Search for TiSnC2 (R-3m): at what biaxial strain in the (0001) plane is the density equal to 6.83 g/cm³, within 0.02 g/cm³? Each run is a PET-OMat-S calculation in UPET. Runs are available only at -3.6, -2.4, -1.2 and 0 %.

Run 1 at 0 % gives 6.62 g/cm³. The value is too low, and stretching a crystal usually lowers its density. So -2.4 % comes next. It gives 6.83 g/cm³. This meets the target of 6.83 g/cm³. No further runs.